**ScRu (CsCl type): the share of Ru replaced by Al required for a prescribed volume per atom**

The aim was to find the share of Ru replaced by Al that brings the volume per atom of ScRu (CsCl type) to 17.0 Å³, within a tolerance of 0.1 Å³, on the basis of PBE calculations carried out in VASP 6.6.1. Runs can be carried out only at 0, 25, 50, 75 and 100 %, with no intermediate settings.

At 25 %, the initial run returns 17.2 Å³.

This is too high, and since a single run does not show which direction to take, a second run was made at 0 %, giving 16.6 Å³.

Between the neighbouring settings 0 % and 25 %, the result passes through the target of 17.0 Å³, yet neither of them lies within the tolerance. The setting 25 % comes closest, giving 17.2 Å³, and a straight line between the two results reaches the target at about 17 %.